A search over pressure for a chosen density of TaN (P-62m)

This search concerned the pressure needed for TaN (P-62m) to reach a density of 14.83 g/cm³, within 0.02 g/cm³. The density was calculated with PBEsol, using the unnamed plane-wave code. The calculations were restricted to the settings 0, 3, 6 and 9 GPa, and no other values were accessible.

The first run, at 0 GPa, gave 14.44 g/cm³. Because pressure raises the density, and the value obtained so far was too low, the appropriate next setting was 3 GPa. It gave 14.57 g/cm³.

A straight line through the last two runs reached the target at about 9.0 GPa. The nearest available setting was 9 GPa, which gave 14.82 g/cm³. That value was close enough to 14.83 g/cm³, and no further runs were made. In total the search took three runs.